At what biaxial strain in the (001) plane does the density of TeSe5 (C2) come to 5.55 g/cm³, within 0.02 g/cm³? This is answered by calculations with PBE+D3(BJ), carried out in VASP 6.6.1. The data set contains runs for -2.4, -1.2, 0, +1.2 and +2.4 %, and for no other settings.

The first run, at 0 %, gives 5.64 g/cm³. At this point the value is too high. The search continues on the side given by the fact that stretching a crystal usually lowers its density, which leads to +1.2 % and a result of 5.54 g/cm³.

Since this falls within the tolerance, the search is complete. For exactly 5.55 g/cm³, interpolation between the runs gives a setting of about +1.08 %.